# Finding the share of Hf replaced by Ti at which HfSe2 (CdI2 type) reaches a target density

Using VASP with optPBE-vdW, we search for the share of Hf replaced by Ti that gives HfSe2 (CdI2 type) a density of 7.1 g/cm³, accepting any result within 0.1 g/cm³ of this value. The setup permits computations at 0, 25, 50, 75 and 100 %, and no further settings are included in the series.

At 75 %, the starting point of the search, the result is 5.5 g/cm³. Since the value is too low and a single point cannot indicate which way to proceed, a second run at 50 % follows. It gives 6.1 g/cm³.

Fitting a straight line to the last two results suggests a setting of about 8 %. The run at 0 %, which is closest to this estimate, gives 7.1 g/cm³. The result therefore agrees with the target of 7.1 g/cm³ within the tolerance, and no further runs are needed.

The runs described above are listed in the table below in the order in which they were carried out.

```json
[
  {"share replaced (%)": 75, "density (g/cm³)": 5.5},
  {"share replaced (%)": 50, "density (g/cm³)": 6.1},
  {"share replaced (%)": 0, "density (g/cm³)": 7.1}
]
```